Screening of films that contain silicon for a target ionisation energy

We searched 13 films that contain silicon for a crystal whose ionisation energy equals 8.412 eV to within 0.100 eV, calculating one candidate at a time with PBE+D3(BJ) in GPAW. Before the properties were calculated, each structure had been relaxed at the PBE level. Previously calculated values of the band gap for the candidates are summarised below.

```
candidate           crystal structure                    film  band gap (eV)
SiGeO4(110)                    C222_1                   5.1 Å            4.2
SiC(110)                  zinc blende        13.9 Å, H-capped            1.7
SnSiO4(010)                      Cmmm                   9.8 Å            1.1
Cd2Si2BiAs3(11-20)                  –  8 Å, Bi at the surface            0.2
ZnSiN2(11-20)                    R-3m                   7.1 Å            0.2
SiGeN2O(010)                       Cc                   8.6 Å            2.3
Cd2Si2SbAs3(11-20)                  –  8 Å, Sb at the surface            0.3
Si2SO3(0001)                        –   7 Å, S at the surface            2.9
SiO2(0001)                          –   7 Å, O at the surface            3.6
CdSiAs2(11-20)                      –  8 Å, As at the surface            0.4
Cd2Si2As3P(11-20)                   –   8 Å, P at the surface            0.4
SiPb(11-20)                  wurtzite                   4.4 Å            0.5
SiS2(110)                       I-42d                   6.0 Å            2.3
```

For films that contain silicon, previous results indicated that a larger band gap was mostly accompanied by a higher ionisation energy. This trend was used to choose the next candidate.

Starting with Si2SO3(0001), we obtained 6.820 eV. Since the value fell short of the target, the next candidate had a larger band gap. This was SiGeO4(110) (4.2 eV), which gave 8.407 eV. This crystal was therefore the one sought, and the search ended.